Calculations with LDA, run in CP2K 2026.2, are used to find the share of As replaced by P that brings the density of AlAs (zinc blende) to 2.92 g/cm³, allowing 0.07 g/cm³ either way. The calculations can only be run at a fixed set of settings, however: 0, 16.7, 66.7, 83.3 and 100 %.

Starting at 83.3 %, we obtain 2.66 g/cm³. The value falls short of the target. With only one point, the direction is not yet clear, so we try 100 % next, which yields 2.41 g/cm³.

Drawing a straight line through the two most recent results puts the target near 66 %. We run at 66.7 %, the closest setting on offer, and get 2.91 g/cm³. That lies within the tolerance, and no further runs are needed.